### Effect of biaxial strain in the (110) plane on the minimum direct gap of Ti2CO2 (I-4m2)

The aim is the biaxial strain in the (110) plane giving Ti2CO2 (I-4m2) a minimum direct gap of 0.904 eV, within 0.004 eV, found by PBE+D3(BJ) calculations in GPAW. Results are available solely for -2.4, -1.2, 0, +1.2 and +2.4 %.

At +2.4 % the result is 0.927 eV. A value above the target at the outermost setting leaves settings on one side only. The next, +1.2 %, yields 0.917 eV. By a straight line through the two latest runs, the target lies at about -0.4 %, so 0 % is next, giving 0.906 eV. This is within the tolerance of the target, and the search ends.